Calculations with r2SCAN in GPAW 26.7.0 are made for one candidate after another, to find which of 8 crystals that contain arsenic has a maximum atomic spin moment of 0.796 μB within 0.100 μB. From earlier calculations, the candidates have the following values of density of states near the Fermi level.

| candidate | DOS within 0.2 eV of the Fermi level (states/eV per atom) |
|---|---|
| MnPtAs (P4_2/mmc) | 0.356 |
| MnFeAs (P-62m) | 0.374 |
| SrMnCuAs2 (I-4m2) | 0.228 |
| BaCo2As2 (I4/mmm) | 0.549 |
| CrWAsO (P4/nmm) | 0.270 |
| Fe4AsC2Cl (P-6m2) | 0.454 |
| SrMnAuAs2 (I-4m2) | 0.253 |
| Mn4AsC2Cl (P-6m2) | 0.321 |

Earlier results for crystals that contain arsenic show that those with a higher density of states near the Fermi level mostly have a smaller maximum atomic spin moment. This guides the choice of candidates.

The first candidate is MnFeAs, whose maximum atomic spin moment comes out as 3.395 μB. The value lies above the target. The next candidate has a higher density of states near the Fermi level: BaCo2As2, at 0.549 states/eV per atom, which gives 0.668 μB. This is too low, so a crystal with a lower density of states near the Fermi level is taken next: Fe4AsC2Cl, whose density of states near the Fermi level is 0.454 states/eV per atom. It gives 2.405 μB. The search ends here without a match. On the results so far and the rule guiding the search, the sought crystal should have a density of states near the Fermi level between 0.454 states/eV per atom and 0.549 states/eV per atom, but none of the untried candidates falls in that range. The nearest result was that of BaCo2As2, at 0.668 μB.